Screening crystals with the antifluorite structure for a target elastic constant C12

To find an elastic constant C12 of 66.4 GPa within 2.0 GPa among 8 crystals with the antifluorite structure, candidates are calculated one at a time with PBEsol in CP2K. The table lists the formation energy of each candidate from previous calculations.

| candidate | formation energy (eV/atom) |
|---|---|
| Al2Au | -0.51 |
| Al2Ni | -0.42 |
| Al2Cu | -0.20 |
| Ga2Pt | -0.56 |
| Al2Pt | -0.87 |
| Co2P | -0.55 |
| In2Pt | -0.45 |
| Zn2Pt | -0.27 |

The choice uses the trend found earlier for crystals with the antifluorite structure: a higher formation energy mostly comes with a lower elastic constant C12.

We start with Co2P, whose elastic constant C12 comes out as 142.5 GPa.

Since the result is too high, we turn to a higher formation energy and take Zn2Pt (-0.27 eV/atom). It gives 116.9 GPa.

This is too high, so a crystal with a higher formation energy follows: Al2Cu (-0.20 eV/atom), which gives 67.1 GPa.

This result is within tolerance of the target, so this is the crystal sought.